The aim is to find which of 12 crystals of space group I-4 that contain tellurium has a volume per atom of 27.8 Å³ within 0.3 Å³. Calculations with PET-OMAD-S in UPET treat the candidates one after the other. The table below lists the mean atomic mass, which we know in advance for all candidates.

| candidate | mean atomic mass (u) |
|---|---|
| HfSnTe4 | 135 |
| In2CdTe4 | 122 |
| Ga2HgTe4 | 121 |
| AlAgSiTe4 | 96 |
| Zn4TeSe2S | 72 |
| LiGa2CuTe4 | 90 |
| AlInHgTe4 | 122 |
| ZnIn2Te4 | 115 |
| ZnGaInTe4 | 109 |
| Li2AlGaTe4 | 78 |
| LiIn2CuTe4 | 101 |
| ZnCu2GeTe4 | 97 |

In earlier results for crystals of space group I-4 that contain tellurium, crystals with a higher mean atomic mass mostly show a larger volume per atom. The search relies on this trend.

Our first calculation, for HfSnTe4, gives 35.8 Å³. The result lies above the target, which points to LiGa2CuTe4 with its lower mean atomic mass of 90 u. It yields 27.9 Å³. This crystal fulfils the criterion, which concludes the search.